A formation energy of -1.342 eV/atom, within 0.090 eV/atom, is the target for a search among 15 crystals of space group Cm. Each candidate is calculated in turn with MACE-MPA-0 in MACE. The table below lists the volume per atom of each candidate, taken from earlier calculations.

```
candidate,volume per atom (Å³)
Mg2CdCu3O6,12.6
AlIn5N6,15.1
Ga5InN6,12.3
GaIn5As5P,28.2
Mg3SeS2,24.5
Nb3AsP2,16.2
Mg2ZrHf2TiO10,13.2
GeSn3Pb4,37.4
Sn5Sb,28.5
Al5BP3N3,13.9
Zr2SnPb3O9,15.0
In6As5P,29.1
Ga4Sb2AsP,25.7
Zn4Cd2TeSe2S3,24.7
GaIn5N6,15.3
```

A trend is known from earlier results for crystals of space group Cm: a larger volume per atom mostly goes with a higher formation energy. It is applied here to guide the choice.

The search starts with Al5BP3N3, which gives -0.597 eV/atom. As the last value lies above the target, Mg2CdCu3O6, with a smaller volume per atom of 12.6 Å³, follows. It yields -1.342 eV/atom. This crystal is therefore the one sought, and the search ends after two runs.